The question is which of 14 crystals of space group R3m that contain phosphorus has a transverse speed of sound of 2.15 km/s, within 0.04 km/s. We calculate the transverse speed of sound for one candidate at a time, with PET-OMat-S in UPET.

Earlier calculations already give the mean nearest-neighbour distance for every candidate. These values are collected in the following table.

```
candidate,mean nearest-neighbour distance (Å)
Al3Ga2Sb4P,2.5932
Al2In3P5,2.4531
In4As3P,2.6411
Al5As2P3,2.4025
Ga8SbAs2P5,2.4127
Ga7Sb6P,2.6199
AlInP2,2.4257
In5SbAs3P,2.6702
Y2ZnP2Br2,2.5750
In4SbAsP2,2.6330
Ga5Sb4P,2.5934
InBP2,2.1282
AlIn4P5,2.5129
AlIn6Sb4P3,2.6654
```

Earlier results for crystals of space group R3m that contain phosphorus show that those with a larger mean nearest-neighbour distance mostly have a lower transverse speed of sound. This guides the choice of the next candidate.

We start with Ga5Sb4P and obtain a transverse speed of sound of 2.40 km/s.

The result is above the target. We therefore choose a candidate with a larger mean nearest-neighbour distance, namely AlIn6Sb4P3 (2.6654 Å), and obtain 2.11 km/s.

That meets the target of 2.15 km/s, so the search stops with this crystal.